The aim is to find the biaxial strain in the (010) plane at which ZrHfO4 (C2/m) has a density of 8.236 g/cm³, within 0.008 g/cm³. Each run is a MACE-MPA-0 calculation in MACE 0.3.16. Calculations are limited to -1, -0.5, 0, +0.5 and +1 %.

Starting at 0 % gives 8.275 g/cm³.

The current value is too high. Since stretching a crystal usually lowers its density, the next run uses +0.5 %, which gives 8.233 g/cm³.

That meets the target of 8.236 g/cm³. Search complete.